### Screening of films with (110) faces for a target minimum direct gap

Target: a minimum direct gap of 2.9 eV within 0.1 eV, among 14 films with (110) faces. Each candidate was calculated individually with LDA using CP2K. For each candidate, the mean nearest-neighbour distance is available from earlier calculations and is given in the following table.

```
candidate,crystal structure,film,mean nearest-neighbour distance (Å)
AlN(110),zinc blende,6.2 Å,1.80
GaAgSe2(110),I-42d,6.3 Å,2.40
Ga2Cu2Te3Se(110),–,"8 Å, Se at the surface",2.45
ZrO2(110),I4_1/amd,4.2 Å,1.96
TiSnS4(110),Imma,5.0 Å,2.32
AlSb(110),zinc blende,11.0 Å,2.63
Zn2Ge2As3P(110),–,"8 Å, P at the surface",2.34
Ti3Sn3Se2S10(110),–,"8 Å, Se at the surface",2.38
AlAgSe2(110),I-42d,10.4 Å,2.40
BP(110),zinc blende,12.8 Å,1.92
MgO(110),zinc blende,9.6 Å,1.93
PbSnS2(110),P4/mmm,11.8 Å,2.60
GaSb(110),zinc blende,4.3 Å,2.58
LaSO(110),Cmce,5.4 Å,2.15
```

Among films with (110) faces, a larger mean nearest-neighbour distance has mostly gone with a smaller minimum direct gap in earlier results, and the selection was made accordingly.

The search starts with AlSb(110), which gives 1.2 eV. The value lies below the target. ZrO2(110), whose mean nearest-neighbour distance is smaller at 1.96 Å, was calculated next and gives 2.7 eV. Connecting the last two results by a straight line gives a mean nearest-neighbour distance of about 1.87 Å for the target. The next candidate, BP(110) (1.92 Å), gives 1.4 eV. Contrary to the expected trend, the result for BP(110) is further from the target. The mean nearest-neighbour distance is therefore not all that counts. Further candidates were calculated. Since the value falls short of the target, AlN(110) was taken next because of its smaller mean nearest-neighbour distance of 1.80 Å. The result is 2.9 eV. The result matches the target of 2.9 eV within the tolerance, so this is the crystal sought.